We searched 10 crystals that contain tin for a Young's modulus of 86.61 GPa within 6.00 GPa, calculating one candidate at a time with PET-OMAD-S in UPET 0.3.1. From earlier calculations, the candidates have the following volumes per atom:

| candidate | structure | volume per atom (Å³) |
|---|---|---|
| Ru4Si3Sn | R3 | 13.9 |
| Cd2SiSnP4 | I-4 | 22.9 |
| Mo6SnPb | Pm-3 | 16.5 |
| ScAgSn | half-Heusler | 22.1 |
| Ti4PdPt3Si2Sn2 | Cmm2 | 17.9 |
| WSn2 | P6_222 | 19.1 |
| HgSnTeSe | P4/mmm | 26.7 |
| YNb2V4Sn6 | C222 | 19.0 |
| Ca3SnS | Pm-3m | 28.9 |
| IrSn2 | fluorite | 21.2 |

Among crystals that contain tin, a larger volume per atom has mostly gone with a lower Young's modulus in earlier results. The choice follows this.

First up is Ru4Si3Sn: 225.83 GPa.

Above the target, hence ScAgSn next, whose volume per atom of 22.1 Å³ is larger. Result: 90.20 GPa.

The result is within tolerance, so this is the crystal sought, and the search ends after two runs.